The question: which of 13 crystals of space group I-4 has an electronic permittivity of 3.239, within 0.100? We calculate the electronic permittivity with PBEsol in VASP, one candidate at a time. For reference, these are the band gaps of the candidates from earlier calculations.

\begin{tabular}{lr}
\hline
candidate & band gap (eV) \\
\hline
RbKTc2O8 & 3.503 \\
MgAl2GeN4 & 2.978 \\
Mg4ZrGeO8 & 3.133 \\
LiSiBO4 & 6.461 \\
ZrHf2TiO8 & 3.425 \\
Mg5Te4Se & 2.285 \\
SnSiO4 & 3.254 \\
Zr2HfGeO8 & 4.183 \\
CaMo2PbO8 & 2.633 \\
Zn2GaPN4 & 2.452 \\
Na2CuPS4 & 2.109 \\
Si5SnN8 & 3.189 \\
Sc2AlGaN4 & 2.698 \\
\hline
\end{tabular}

The choice is guided by earlier results for crystals of space group I-4, in which those with a larger band gap mostly have a lower electronic permittivity. Our first calculation, for RbKTc2O8, gives 2.777. That is too low, so next we take a crystal with a smaller band gap: Mg4ZrGeO8, whose band gap is 3.133 eV. It gives 3.175. Close enough to 3.239. This crystal is the one we were after.